Which of 13 crystals of three elements has a mean nearest-neighbour distance of 2.67 Å, within 0.04 Å, is determined with PET-OMat-S in UPET, the mean nearest-neighbour distance being calculated for one candidate at a time.

For every candidate, the mean atomic mass is already available, as listed below.

| candidate | mean atomic mass (u) |
|---|---|
| Si2GeC5 (Cm) | 23.6 |
| Ta8Ni3Pt (I4_122) | 151.6 |
| ZnGa2Te4 (Ama2) | 102.2 |
| Sr2LuIn (Heusler) | 116.3 |
| Ga2InN3 (C222_1) | 49.4 |
| YNi2Pt3 (Cmmm) | 131.9 |
| Li3GaIn (R3m) | 41.1 |
| Zn4SeS3 (Pm) | 54.6 |
| Al3CoAu (P3m1) | 67.4 |
| TiGaRu2 (P4/mmm) | 79.9 |
| Mg2HgTe3 (I-4m2) | 105.3 |
| Zr2HfZn (Heusler) | 106.6 |
| Ni6SiSe2 (I4mm) | 59.8 |

The choice is guided by earlier results for crystals of three elements, in which those with a higher mean atomic mass mostly have a larger mean nearest-neighbour distance.

The first candidate is Zr2HfZn, for which a mean nearest-neighbour distance of 2.98 Å is obtained. The value lies above the target. The next candidate, Al3CoAu, has a lower mean atomic mass (67.4 u) and yields 2.49 Å. From a linear estimate through the last two results, the target corresponds to a mean atomic mass of about 81.8 u. The closest remaining candidate is TiGaRu2, with 79.9 u, which yields 2.64 Å. The target value of 2.67 Å is reached with this crystal, after three runs in total.